Calculations with PBEsol+D3(BJ) in GPAW determine the strain along [0001] under uniaxial stress at which the density of CaZn2P2 (P-3m1) comes to 4.37 g/cm³, within 0.01 g/cm³. The choice of setting is restricted to -3, -2, -1 and 0 %.

First run: 0 %, with 4.34 g/cm³. With the value too low and given that stretching a crystal usually lowers its density, the next run uses −1 %. It gives 4.37 g/cm³. This meets the target within the tolerance, and no further runs are needed.